We searched 11 crystals of space group P3m1 for a crystal whose minimum optical phonon frequency equals 20.5 cm⁻¹ to within 5.0 cm⁻¹, calculating one candidate at a time with r2SCAN in VASP. For each candidate, the mean nearest-neighbour distance was already available from earlier calculations and is listed here.

```
candidate,mean nearest-neighbour distance (Å)
AlGa3P4,2.360
In6As5P,2.621
MgHg2Te2Se,2.716
AlBN2,1.642
GaInBi2,2.806
MgSiP2,2.269
GaIn3N4,2.077
AlIn2AsP2,2.478
TiTaC,2.155
CdHgS2,2.556
Mg2TeSe,2.631
```

For crystals of space group P3m1, previous results indicated that a larger mean nearest-neighbour distance was mostly accompanied by a lower minimum optical phonon frequency. This trend was used to choose the next candidate.

1. The first candidate was In6As5P, for which the minimum optical phonon frequency came out as 29.0 cm⁻¹.
2. As the last result was too high, the search moved to a larger mean nearest-neighbour distance and took Mg2TeSe (2.631 Å), giving 51.1 cm⁻¹.
3. With Mg2TeSe, the value departed from the target, contrary to the guide. Since the mean nearest-neighbour distance was evidently not the only influence, more candidates were tried. Since the value exceeded the target, the next candidate had a larger mean nearest-neighbour distance. This was MgHg2Te2Se (2.716 Å), which gave 17.5 cm⁻¹.

This value agreed with the target of 20.5 cm⁻¹ within the tolerance, and the crystal was taken as the one sought.